# Finding the strain along [110] under uniaxial stress that gives KMgF3 (cubic perovskite) the wanted minimum direct gap

At which strain along [110] under uniaxial stress does the minimum direct gap of KMgF3 (cubic perovskite) reach 6.992 eV, within 0.010 eV? We answer this with calculations using PBE+D4 in CP2K. For this question, the runs are limited to -1.5, 0, +1.5 and +3 %. Other settings cannot be computed here.

For a start, we try +1.5 %, which gives 7.103 eV. This value is above the target. With only one run, we cannot yet tell which direction helps, so we try 0 % next and get 7.200 eV. With a straight line through the two latest results, we expect the target near +3.2 %. The nearest setting we have is +3 %, and there we get 6.993 eV. This result is within the tolerance, and we are done after three runs.